# A search over the biaxial strain in the (111) plane for a target volume per atom of Hf3TiN4 (Pm-3m)

At which biaxial strain in the (111) plane does Hf3TiN4 (Pm-3m) attain a volume per atom of 10.779 Å³ within 0.020 Å³? I address this question with PBEsol in VASP. The settings available to me were -1, 0, +1 and +2 %, and I have no results in between.

A first calculation at 0 % results in 10.909 Å³. At this point my result was too high. It is known that stretching a crystal usually gives it more volume, so the next setting I chose was −1 %, and it yielded 10.786 Å³. This matches the target of 10.779 Å³ within the tolerance, so I stopped the search after two runs.